For SiGe (P-6m2), the biaxial strain in the (10-10) plane is sought that gives a mean nearest-neighbour distance of 2.3780 Å to within 0.0020 Å. Each setting is evaluated with PET-MAD-S 1.6 in UPET. Runs can be carried out at -1.5, -0.75, 0, +0.75 and +1.5 %, and at no other settings.

The search begins at 0 %, where the result is 2.3882 Å.

It is known that stretching a crystal usually moves its atoms apart. With the current value too high, the search therefore continues at -0.75 %, where the result is 2.3781 Å. The result is close enough to the target value of 2.3780 Å, so the search ends after two runs.